The aim is a volume per atom of 17.72 Å³ for K2BiSbF12 (Cmmm), within 0.02 Å³. The strain along [100] under uniaxial stress required is searched for with PET-OMAD-S in UPET. Calculations are available for -1.5, 0, +1.5 and +3 % only.

Starting at 0 %, a value of 17.60 Å³ is obtained.

So far the value is too low. +1.5 % is tried next, since stretching a crystal usually gives it more volume. It gives 17.71 Å³.

The target of 17.72 Å³ is met within the tolerance, and the search is stopped.